Setting the volume per atom of RhSi (P2_1/c) through the biaxial strain in the (001) plane

For RhSi (P2_1/c), find the biaxial strain in the (001) plane that gives a volume per atom of 12.846 Å³, within 0.007 Å³. Method PET-OMAD-S, program UPET 0.3.1. Choice of setting is restricted to -2.25, -1.5, -0.75 and 0 %.

Beginning at 0 %: 12.985 Å³. So far the value is too high. It is known that stretching a crystal usually gives it more volume, so the next run uses −0.75 % and gives 12.938 Å³. The last two points, joined by a straight line, give about −2.22 %. Closest available is −2.25 %, giving 12.843 Å³. This lies within tolerance. No further runs are needed.

The table lists each run in sequence.

| strain (%) | volume per atom (Å³) |
|---|---|
| 0 | 12.985 |
| −0.75 | 12.938 |
| −2.25 | 12.843 |